The task is to find which of 12 crystals that contain zinc has a maximum atomic spin moment of 3.6 μB, within 0.1 μB. The maximum atomic spin moment is calculated for one candidate at a time with PBE in SIESTA. The mean nearest-neighbour distance of each candidate is known from earlier calculations and is listed below.

| candidate | mean nearest-neighbour distance (Å) |
|---|---|
| Mn2ZnAg (P4/mmm) | 2.70 |
| Mn2ZnAu (P4/mmm) | 2.70 |
| ZnCuO2 (P3m1) | 1.97 |
| MnZn4 (Im-3m) | 2.42 |
| ZnCoO2 (Cm) | 1.97 |
| ZnCr2O4 (I4_1/amd) | 1.99 |
| ZnFeCoSi (F-43m) | 2.51 |
| V2ZnO4 (I4_1/amd) | 1.99 |
| Zr2VZn3 (R-3m) | 2.74 |
| ZnNi2O4 (spinel) | 1.97 |
| ZnCuO2 (P-6m2) | 2.02 |
| Mn2ZnCu (P4/mmm) | 2.60 |

Among crystals that contain zinc, a larger mean nearest-neighbour distance has in earlier results mostly gone with a larger maximum atomic spin moment, and the choice is made accordingly.

The first candidate is ZnFeCoSi, with a calculated maximum atomic spin moment of 2.6 μB. This is below the target, so a crystal with a larger mean nearest-neighbour distance is taken next: Mn2ZnAg, with a mean nearest-neighbour distance of 2.70 Å. It gives 3.6 μB. This meets the target within the tolerance, and the crystal sought is thus identified.